The aim is to find, among 14 crystals of space group R3m that contain oxygen, a crystal whose density is 4.6 g/cm³ within 0.2 g/cm³. We use PBEsol in VASP 6.6.1 and calculate one candidate at a time. Each candidate's mean atomic mass is available in advance, as listed below.

```
candidate    mean atomic mass (u)
MgAlGaO4                    26.43
SrZrO2                      52.71
MnInO3                      43.55
MnSbO3                      44.94
MgZn6O7                     37.76
RbLiTaNbO6                  46.23
CaTi2PbO6                   43.90
LaAlO3                      42.78
MnBiO3                      62.38
MnAsO3                      35.57
MgAlGa3CdO8                 35.78
Si3GeO8                     23.74
BaNb3O6                     51.20
TiNbPb2O6                   65.12
```

For crystals of space group R3m that contain oxygen, earlier results suggest that the mean atomic mass and the density tend to rise together. That helps in choosing which candidate to try.

Our first choice is BaNb3O6, with a result of 7.0 g/cm³.

The result is above the target. Next is MnAsO3, with a lower mean atomic mass of 35.57 u, which gives 4.7 g/cm³.

The search ends here, since this crystal is the one sought.